Which of 11 crystals of the CdI2 type has a density of 2.4 g/cm³, within 0.2 g/cm³? The density is calculated one candidate at a time with WC in SIESTA.

The table below gives the known mean atomic mass for each candidate.

```
candidate  mean atomic mass (u)
SrSi2                      47.9
GaIn2                      99.8
CaSi2                      32.1
PdTe2                     120.5
SrGe2                      77.6
BaGe2                      94.2
LiSi2                      21.0
MgSi2                      26.8
Mo2C                       68.0
Al2In                      56.3
GaSi2                      42.0
```

For crystals of the CdI2 type, a higher mean atomic mass mostly goes with a higher density. The choice of candidate follows this.

The first candidate is Al2In. Its density comes out at 4.7 g/cm³.

The value is above the target, so we pick a lower mean atomic mass. MgSi2 has 26.8 u and gives 2.3 g/cm³.

MgSi2 satisfies the target with 2.3 g/cm³. The search ends after two runs.